The question is at which strain along [1-100] under uniaxial stress the uniaxial stress of Ga3In3AsP5 (P3m1) reaches 1.116 GPa, within 0.200 GPa. I answered it with calculations using PET-MAD-S 1.6 in UPET 0.3.1. Settings other than -2, -1, +1 and +2 % could not be run, so only those values are covered.

The first run, at −2 %, gives −1.927 GPa.

Given that more stretching needs more tensile stress and that the result is too low, −1 % is next. That run returned −0.943 GPa.

The last two results, joined by a straight line, hit the target at roughly +1.1 %. So next is +1 %, giving 1.000 GPa.

With that, the target is met within tolerance and no further runs are needed.